This section looks for a longitudinal speed of sound of 3.19 km/s among 13 crystals that contain indium, with a tolerance of 0.10 km/s. Calculations use SevenNet-0 in SevenNet and are done one by one.

For each candidate, the volume per atom from earlier calculations is shown in the table.

```
candidate	structure	volume per atom (Å³)
In5Sb3P2	I-4m2	32.3
ScInN2	P-4m2	15.3
AlIn2As3	Cm	27.5
ScInN2	P4/mmm	12.3
AlInCu2O4	C2/m	12.3
In3AsPN	Imm2	23.5
In2BiAs	P-4m2	34.7
AlInSbAs	P3m1	29.9
BaSrIn2O5	Cm	17.0
Al2In3AsP4	Cm	24.5
In4As3P	P3m1	28.7
GaInSb2	Ima2	33.3
ScAlGaInS6	Cm	20.6
```

The choice is guided by earlier results for crystals that contain indium. In these, the longitudinal speed of sound is mostly lower where the volume per atom is larger.

We start with In4As3P, which gives 3.63 km/s.

To bring the value down, a crystal with a larger volume per atom is chosen. This is In5Sb3P2 (32.3 Å³), which gives 3.33 km/s.

This is too high. A crystal with a larger volume per atom is next: GaInSb2, with 33.3 Å³. It gives 3.17 km/s.

This crystal is the one that was looked for.